For BaMnAsCl (Cm), the biaxial strain in the (001) plane that gives a maximum atomic spin moment of 3.89 μB, within 0.01 μB, is sought here with LDA in GPAW. rev-vdW-DF2 was used beforehand to relax the crystal structures. The accessible settings are limited to 0, +1.2, +2.4 and +3.6 %, and no intermediate values can be run.

The first run, at 0 %, gives 3.86 μB. Because the opening run used the extreme setting and fell short of the target, the remaining options all lie on one side of it. Next in line is +2.4 %, with a result of 3.92 μB.

Drawing a straight line through the last two results points to about +1.2 %. At +1.2 %, the nearest setting available, the result is 3.89 μB. Here the result falls within the tolerance, which concludes the search.